Using GPAW 26.7.0 with HSE06@PBE, we look for the pressure at which the minimum direct gap of LuF3 (P-3m1) comes to 10.29 eV, to within 0.01 eV. Geometries come from an earlier relaxation with PBEsol. At settings other than 0, 4, 8 and 12 GPa, no runs can be done.

A first calculation at 0 GPa returns 10.21 eV. Starting from an extreme setting gave a value that was too low. That leaves settings on one side only, and 4 GPa comes next, with a result of 10.25 eV. Following a straight line through the last two runs leads to about 8.0 GPa. At 8 GPa, nearest to that, the result is 10.29 eV. The target of 10.29 eV is met within the tolerance, and the search is complete after three runs.